Among 10 crystals that contain aluminium, one with a maximum zone-centre phonon frequency without LO shift of 673.2 cm⁻¹ within 20.0 cm⁻¹ is sought. Candidates are calculated one after another using PET-MAD-S 1.6+D3(BJ) in UPET. From earlier calculations, the candidates have the following values of volume per atom.

```
candidate    structure  volume per atom (Å³)
AlGa4Sb5           R3m                28.548
AlGaInN3          P3m1                12.271
Al2PN              R3m                14.712
AlGa3In3As7        R3m                24.843
YAl2InN4          Pmm2                10.864
AlGa4P5            R3m                19.988
Al3GaIn2N6          Cm                12.018
AlGa4As5           R3m                22.470
Al2Ga5As5P2        R3m                21.752
AlN          rock salt                 8.124
```

For crystals that contain aluminium, previous results show a lower maximum zone-centre phonon frequency without LO shift in most cases where the volume per atom is larger. This relation directs the search.

1. The first candidate is AlGa4P5, with a maximum zone-centre phonon frequency without LO shift of 463.5 cm⁻¹.
2. Since the result is too low, AlGaInN3 is chosen next for its smaller volume per atom (12.271 Å³). Its calculation yields 781.0 cm⁻¹.
3. Joining the two latest results by a straight line gives a volume per atom of roughly 14.891 Å³ for the target. Among those left, Al2PN (14.712 Å³) is nearest, and its result is 682.8 cm⁻¹.

With its result inside the tolerance, this crystal is the one sought, and no further candidates are examined.